We search 10 crystals with the rock-salt structure that contain tungsten for a lattice parameter a of 5.8258 Å, within 0.0300 Å, calculating one candidate at a time with PBE in VASP. The following list gives the known mean atomic mass for all candidates.

```
candidate  mean atomic mass (u)
WSi                       106.0
AgW                       145.9
WGe                       128.2
WPb                       195.5
GaW                       126.8
WS                        108.0
TbW                       171.4
WC                         97.9
WTe                       155.7
YW                        136.4
```

Earlier results for crystals with the rock-salt structure that contain tungsten show that those with a higher mean atomic mass mostly have a larger lattice parameter a, and we use this to guide the choice of the next candidate.

The first candidate is WC, whose lattice parameter a comes out at 4.3843 Å. Since the result is below the target, we turn to a crystal with a higher mean atomic mass, namely TbW (171.4 u). It gives 5.8157 Å. This crystal satisfies the target of 5.8258 Å, which ends the search.